The formation energy is calculated with MACE-MPA-0 in MACE for one candidate at a time, until one of 15 crystals of space group Cm gives -0.9476 eV/atom within 0.1000 eV/atom. The table below lists the volume per atom of every candidate, as obtained in earlier calculations.

```json
[
  {"candidate": "TaMo2Si5Ge", "volume per atom (Å³)": 14.07},
  {"candidate": "Mg2Al3InO8", "volume per atom (Å³)": 10.75},
  {"candidate": "MgZn3S4", "volume per atom (Å³)": 20.97},
  {"candidate": "Si5GeSnC3", "volume per atom (Å³)": 14.71},
  {"candidate": "Si2Ge2SN4O", "volume per atom (Å³)": 13.57},
  {"candidate": "AlGaS3", "volume per atom (Å³)": 19.58},
  {"candidate": "TaNb2N3", "volume per atom (Å³)": 10.92},
  {"candidate": "Ir8Si7Ge", "volume per atom (Å³)": 14.62},
  {"candidate": "Ga2In2BiP3", "volume per atom (Å³)": 26.45},
  {"candidate": "Al2InAs3", "volume per atom (Å³)": 25.32},
  {"candidate": "La2Al6AuPt", "volume per atom (Å³)": 20.71},
  {"candidate": "Al5CoPt", "volume per atom (Å³)": 14.49},
  {"candidate": "Sc2TiSiO7", "volume per atom (Å³)": 12.65},
  {"candidate": "AlGaIn2S5O", "volume per atom (Å³)": 19.63},
  {"candidate": "Ga2In4Sb3P3", "volume per atom (Å³)": 28.81}
]
```

The choice is guided by a trend seen in earlier results for crystals of space group Cm: the volume per atom and the formation energy mostly rise together.

For TaNb2N3, the first candidate, the formation energy comes out as -1.0923 eV/atom. Too low. A larger volume per atom is chosen next, that of Sc2TiSiO7 (12.65 Å³), which yields -3.3869 eV/atom. Sc2TiSiO7 does not follow the rule of thumb, as its result moved away from the target. The volume per atom thus does not account for everything, and the search is continued. Since the value is too low, Ga2In2BiP3 is calculated next for its larger volume per atom of 26.45 Å³. The result is -0.1668 eV/atom. A linear estimate from the last two results places the target near a volume per atom of 23.10 Å³. The closest remaining candidate, MgZn3S4 at 20.97 Å³, yields -0.9582 eV/atom. The crystal sought is thus identified after four runs.